We searched for the pressure that gave Si3Sn (P3m1) a maximum zone-centre phonon frequency without LO shift of 465.5 cm⁻¹, within 0.8 cm⁻¹. The calculations used PBEsol in GPAW. The available settings were 0, 1, 2 and 3 GPa. No others could be used.

We started at 2 GPa. The result was 471.2 cm⁻¹. This was too high. With one run only, the direction was unknown. A run at 0 GPa gave 459.7 cm⁻¹. Fitting a straight line to the last two points gave about 1.0 GPa. At 1 GPa, the nearest available setting, the value was 465.8 cm⁻¹. That met the tolerance. The search was over after three runs.